For In4SbAsP2 (P-4m2), we ask which biaxial strain in the (001) plane gives a volume per atom of 28.52 Å³, with a tolerance of 0.03 Å³, and answer it with GFN1-xTB runs in tblite. Runs can be performed at -1.5, -0.75, 0, +0.75 and +1.5 %, but not at any intermediate setting.

The first calculation, at +1.5 %, yields 28.90 Å³. The result so far is too high. Since stretching a crystal usually gives it more volume, we move to +0.75 %, which gives 28.78 Å³. A linear estimate from the last two results points to about -0.88 %, so we run at -0.75 % and obtain 28.52 Å³. The result falls within the tolerance, and no further runs are needed.